Screening crystals of three elements for a target basal-plane lattice thermal conductivity at 300 K

Goal: among 10 crystals of three elements, find one with a basal-plane lattice thermal conductivity at 300 K of 91 W/(m K) within 1 W/(m K). Each candidate is calculated in turn with PET-OMAD-S using UPET. Earlier calculations give the Debye temperature of each candidate:

| candidate | structure | elastic Debye temperature (K) |
|---|---|---|
| GaInN2 | P-4m2 | 456.9 |
| GaB2Sb3 | P3m1 | 307.6 |
| Cd2TeS | P-4m2 | 177.2 |
| Al2GaAs3 | I-4m2 | 343.5 |
| CaCd2P2 | P-3m1 | 312.8 |
| LaScO3 | P-6m2 | 380.6 |
| Ga3AsP2 | P3m1 | 365.2 |
| K4ZnP2 | R-3m | 208.8 |
| LuPO4 | I4_1/amd | 477.9 |
| CsLiS | P4/nmm | 229.3 |

Among crystals of three elements, earlier results show that a higher Debye temperature mostly goes with a higher basal-plane lattice thermal conductivity at 300 K, and the choice follows this.

With Al2GaAs3 as the starting point, the result is 36 W/(m K). That is too low, so a crystal with a higher Debye temperature is next: GaInN2, whose Debye temperature is 456.9 K. It gives 91 W/(m K). That matches the target of 91 W/(m K), so this is the crystal the search was looking for. Total: two runs.